The task is to find the pressure that gives AlSb (zinc blende) a shortest interatomic distance of 2.68 Å, to within 0.01 Å. The shortest interatomic distance is calculated with PBE in the unnamed code. Runs are possible at -1, 0, 0.9, 2.1, 4.5, 9, 15, 22.5 and 30 GPa and at no other setting.

The search starts at 0 GPa, where the value is 2.70 Å. The value so far is too high. It is known that pressure usually brings the atoms closer together. The next setting is therefore 0.9 GPa, on the side this points to. It gives 2.68 Å. The tolerance is satisfied. The search therefore ends.